### Selection from films with (010) faces by ionisation energy

Calculations with HSE06@PBE in GPAW 26.7.0 were used to find, among 13 films with (010) faces, one whose ionisation energy is 5.587 eV, within 0.080 eV. One candidate was calculated at a time. The calculations were done on structures that had previously been relaxed with PBEsol.

Listed below is the band gap of each candidate, taken from earlier calculations.

| candidate | crystal structure | film | band gap (eV) |
|---|---|---|---|
| AlGaIn2P4(010) | Cm | 6.0 Å | 1.8 |
| MgGeAs2(010) | Pna2_1 | 12.6 Å | 1.7 |
| Cd2SnO4(010) | Pbam | 5.0 Å | 2.2 |
| AlGaS3(010) | C2/m | 3.6 Å | 2.6 |
| BaGa2As2(010) | P2_1/c | 9.9 Å | 1.2 |
| MgCd2HgSe4(010) | Cm | 4.3 Å | 2.7 |
| ZrHfO4(010) | Pmmn | 3.6 Å | 5.5 |
| RbK5Cl6(010) | C2/m | 13.4 Å | 5.7 |
| SrSO3(010) | P2_1/m | 13.1 Å | 5.4 |
| Ga4Sb2AsP(010) | Cm | 8.3 Å | 1.4 |
| Ga5As3P2(010) | Cm | 7.9 Å | 1.7 |
| Ge4SnTe3Se2(010) | Cm | 8.2 Å | 1.0 |
| Al2GaP3(010) | – | 12 Å, P at the surface | 2.0 |

For films with (010) faces, a larger band gap has been found in earlier results to go mostly with a higher ionisation energy. The choice was guided by this.

First, SrSO3(010) was calculated, with a result of 6.833 eV.

To bring the result down, MgCd2HgSe4(010) was taken next, as its band gap of 2.7 eV is smaller. It gave 6.331 eV.

The result exceeded the target, and Ga4Sb2AsP(010), whose band gap was 1.4 eV, was chosen for its smaller band gap. It gave 5.115 eV.

By a linear estimate through the last two results, the target lies at a band gap of about 1.9 eV. Among the remaining candidates, AlGaIn2P4(010) is closest, at 1.8 eV, and gave 5.979 eV.

Too high a result was obtained, and the next candidate, MgGeAs2(010), was picked for its smaller band gap of 1.7 eV. Its result is 5.576 eV.

This agrees with the target of 5.587 eV within the tolerance, and the search was concluded with this crystal. In total, five runs were made.